Among 12 germanium-doped crystals, we seek one with a substitution energy of 1.6 eV to within 0.1 eV, calculating the substitution energy with PBEsol in GPAW 26.7.0 for one candidate at a time. The change in volume per atom of each candidate, known from earlier calculations, is listed below.

| candidate | crystal structure | defect | change in volume (%) |
|---|---|---|---|
| Pb6SeS5 | P2/m | Ge-doped, cell of 24 atoms | -1.31 |
| GaIn2Te2Se | P3m1 | Ge-doped, cell of 24 atoms | 0.16 |
| TiAl4Cu | I4/mmm | Ge-doped, cell of 24 atoms | -0.70 |
| AlGa3P4 | Amm2 | Ge-doped, cell of 32 atoms | 0.80 |
| AlB2Sb2As | P3m1 | Ge-doped, cell of 24 atoms | -0.17 |
| Ga3Sb2As | Imm2 | Ge-doped, cell of 30 atoms | 0.75 |
| CuAsS | Pnma | Ge-doped, cell of 24 atoms | -0.14 |
| ZrCuSiAs | P4/nmm | Ge-doped, cell of 32 atoms | -0.20 |
| MnGa4 | Im-3m | Ge-doped, cell of 30 atoms | 0.02 |
| RuSi | CsCl type | Ge-doped, cell of 32 atoms | 0.58 |
| Ti2NbAl12Mo | Pmmm | Ge-doped, cell of 32 atoms | -0.17 |
| TiNb3Al2C2 | P3m1 | Ge-doped, cell of 32 atoms | -0.43 |

Among germanium-doped crystals, previous calculations show that a larger change in volume per atom generally accompanies a higher substitution energy. The selection is informed by this correlation.

The search starts with Ge-doped Pb6SeS5, yielding 0.8 eV. Since the result lies below the target, the next candidate should have a larger change in volume per atom. The choice is Ge-doped TiAl4Cu (-0.70 %), giving -0.8 eV. The result for Ge-doped TiAl4Cu moved away from the target, contrary to the rule of thumb, indicating that the change in volume per atom alone does not determine the outcome. The search therefore continues. With the value too low, a larger change in volume per atom is sought, and Ge-doped AlGa3P4 (0.80 %) is selected. It returns 1.6 eV. The target is reproduced within the tolerance, and this crystal is accordingly selected.